Search for ScAlIn2O6 (R3): at what biaxial strain in the (10-10) plane is the mean nearest-neighbour distance equal to 1.993 Å, within 0.001 Å? Each run is a PET-OMAD-S calculation in UPET 0.3.1. Runs are available only at -1.2, 0, +1.2 and +2.4 %.

First run: +2.4 %, giving 2.000 Å. The value so far is too high. Since stretching a crystal usually moves its atoms apart, the next setting is 0 %. It gives 1.985 Å.

A linear estimate from the last two runs puts the target at about +1.3 %. The next run is at +1.2 %, the nearest setting. Result: 1.993 Å. That is close enough to 1.993 Å. Search done after three runs.

Each run from the text above is listed here in the order it was done.

| strain (%) | mean nearest-neighbour distance (Å) |
|---|---|
| 2.4 | 2.000 |
| 0 | 1.985 |
| 1.2 | 1.993 |